At which share of V replaced by Nb does the density of HfV3O8 (Pmmm) come to 6.50 g/cm³, within 0.04 g/cm³? This is determined by calculations with PBEsol in SIESTA 5.4.2. The search is confined to 0, 33.3, 66.7 and 100 %, since runs are possible at these settings only.

The initial calculation is made at 33.3 % and returns 6.34 g/cm³. This is too low, and the direction is not yet known. A second run at 66.7 % gives 6.52 g/cm³. This is within tolerance of the target, and the search ends. Interpolation gives approximately 63.0 % for an exact value of 6.50 g/cm³.